This section determines the share of P replaced by As at which the maximum zone-centre vibration frequency of InP (zinc blende) reaches 209.78 cm⁻¹, within 5.00 cm⁻¹, using vdW-DF-cx calculations in SIESTA. Runs can be carried out at 0, 25, 50, 75 and 100 %, and at no other setting.

Starting at 75 %, the calculation returns 293.39 cm⁻¹. The value is above the target, but one result cannot show how the setting should change. A second run at 50 % gives 302.17 cm⁻¹. The direction was wrong. A run on the other side, at 100 %, yields 208.84 cm⁻¹. The result therefore matches the target of 209.78 cm⁻¹ within the tolerance, and no further runs are needed.